Finding the biaxial strain in the (11-20) plane at which ZnS (P6_3mc) reaches a set band gap

We look for the biaxial strain in the (11-20) plane that brings the band gap of ZnS (P6_3mc) to 2.75 eV, within 0.01 eV, calculating each setting with r2SCAN in the unnamed plane-wave code. We can only run the calculations at -0.8, 0, +0.8 and +1.6 %.

Run one is at 0 %. It gives 2.72 eV. That is too low. One run does not show which way to go, so a second run follows at +0.8 %. It gives 2.63 eV. The last step went the wrong way, so the next run is on the other side, at -0.8 %. It gives 2.75 eV. This meets the target of 2.75 eV within the tolerance. The search is complete.